For Bi2IBrCl4 (single layer), the question is which biaxial strain in its plane yields an effective hole mass of 3.132 mₑ, within 0.010 mₑ. The answer is sought through PBE calculations performed with GPAW. The structures used here are those obtained from an earlier relaxation with PBEsol. Results can be obtained at 0, +0.5, +1 and +1.5 %. Intermediate or additional settings are not available.

The search begins at 0 %, which gives 2.828 mₑ. An extreme setting was used for the first run, and the resulting value fell short of the target. The remaining settings all lie on one side of it. Of these, +0.5 % came next and gave 2.918 mₑ. A linear estimate from the last two results places the target near +1.69 %. At +1.5 %, the closest setting available, the value is 3.126 mₑ. This meets the target within the tolerance. The search concludes after three runs.